The question here is which of 10 films that contain phosphorus has an ionisation energy of 5.16 eV, to within 0.02 eV. We calculate the ionisation energy for one candidate at a time with PBE in VASP 6.6.1. Earlier calculations provide the mean nearest-neighbour distance for every candidate, shown here.

| candidate | crystal structure | film | mean nearest-neighbour distance (Å) |
|---|---|---|---|
| Al10Ga5As9P6(100) | – | 10 Å, P at the surface | 2.42 |
| Cd2P3Cl(001) | C2/c | 3.8 Å | 2.37 |
| Al4AsP3(010) | Cm | 3.9 Å | 2.32 |
| Al2Ga3P5(11-20) | R3m | 5.8 Å | 2.36 |
| In2AsP(110) | – | 9 Å, P at the surface | 2.60 |
| GaCuPCl(11-20) | R3m | 3.9 Å | 2.21 |
| Al4GaP5(100) | I-4 | 8.7 Å | 2.33 |
| InP(10-10) | wurtzite | 14.5 Å | 2.55 |
| Ga5As4P(11-20) | R3m | 6.0 Å | 2.44 |
| Al5As3P2(11-20) | R3m | 6.0 Å | 2.40 |

Among films that contain phosphorus, a larger mean nearest-neighbour distance has mostly gone with a lower ionisation energy in earlier results. We use this to choose the next candidate.

The first candidate is In2AsP(110), and its ionisation energy comes out as 5.10 eV.

The result is too low. Choosing a smaller mean nearest-neighbour distance, we take InP(10-10), whose mean nearest-neighbour distance is 2.55 Å, and get 5.15 eV.

That matches the target of 5.16 eV, and the search stops after two runs.